The strain along [0001] under uniaxial stress required for a target volume per atom of Al2SbAs (R3m)

For Al2SbAs (R3m), the strain along [0001] under uniaxial stress is sought at which the volume per atom comes to 25.91 Å³ within 0.03 Å³. The runs use MACE-MPA-0 in MACE. Calculations are available only at the following settings: -4.5, -3, -1.5 and 0 %.

At 0 %, the first run yields 26.35 Å³. The value so far is too high. Since stretching a crystal usually gives it more volume, the next run uses −3 %, which gives 25.99 Å³. Still short of the target, the next run goes further, to −4.5 %, and yields 25.82 Å³. The search ends without a setting that meets the target. The settings −4.5 % and −3 % are adjacent, and their results enclose 25.91 Å³, yet both lie outside the tolerance. Of the two, −3 % comes closest with 25.99 Å³. Interpolating linearly gives about −3.7 %.